## Matching a desired elastic constant C12 within a set of crystals that contain gold

The question here is which of 17 crystals that contain gold has an elastic constant C12 of 109.9 GPa, within 4.0 GPa. The elastic constant C12 is calculated with MACE-MPA-0 in MACE 0.3.16, one candidate at a time.

We begin from the volume per atom of each candidate, known from earlier calculations and shown in the table below.

| candidate | structure | volume per atom (Å³) |
|---|---|---|
| Cu3Au3Sn5Sb | P3m1 | 21.747 |
| ZnAlAu | half-Heusler | 18.710 |
| KNa2AuO2 | I4mm | 18.846 |
| LiAu2N | P4/mmm | 18.068 |
| InAu | CsCl type | 21.189 |
| AgAuPb2 | Heusler | 24.598 |
| Y2AgAuO4 | P-6m2 | 17.170 |
| Cs2AuAsI6 | P4/mmm | 42.796 |
| Ni2AuGe | Heusler | 13.531 |
| HfAu | CsCl type | 19.733 |
| AgAu2Sn | P-6m2 | 22.662 |
| In7Au4Sn | P-43m | 25.109 |
| InAu6Sn | P4/mmm | 19.311 |
| Ga4InAuSe8 | F-43m | 23.948 |
| InCoAgAu | F-43m | 16.956 |
| Al7GaAu4 | R3m | 18.667 |
| NaAu3O2 | P-3m1 | 22.525 |

Since earlier results for crystals that contain gold show that a larger volume per atom mostly goes with a lower elastic constant C12, this trend serves as a guide in the search.

Starting with Ga4InAuSe8, we obtain 65.7 GPa.

Since the result is too low, we move to InCoAgAu, whose volume per atom of 16.956 Å³ is smaller. Its result is 111.3 GPa.

With 111.3 GPa, InCoAgAu reaches the target of 109.9 GPa, and we stop after two runs.